This search looks for the share of S replaced by Se that gives HfS2 (CdI2 type) a lattice parameter a of 6.282 Å, within 0.009 Å. Each run is a calculation with PBE+D3(BJ) in GPAW. The calculations could be run only at 0, 25, 50, 75 and 100 %.

At 0 %, the first calculation yields 6.242 Å. Starting at one end of the range gave a value below the target. The search can now only go in one direction. It continues with 50 %. The result there is 6.329 Å. Following a straight line through the last two points leads to about 23 %. The nearest setting on offer is 25 %, and it yields 6.286 Å. That counts as a match for 6.282 Å. The search stops after three runs.

Here are all the runs, in the order they were carried out.

| share replaced (%) | a (Å) |
|---|---|
| 0 | 6.242 |
| 50 | 6.329 |
| 25 | 6.286 |